We want to find the biaxial strain in the (010) plane at which Si3Ge2SnC2 (Cm) has a strain normal to the plane of 0.57 %, within 0.05 %. To find it, we use calculations with PET-OMAD-S, carried out in UPET. Calculations are available only at the following settings: -1, -0.5, +0.5 and +1 %.

Our starting point is +0.5 %, which gives -0.24 %.
The value so far is too low. Since a crystal that is stretched in a plane usually gets thinner across it, the next setting should lie on the side this indicates, so we try -1 %. It gives 0.55 %.
The result lies within the tolerance, so no further runs are needed.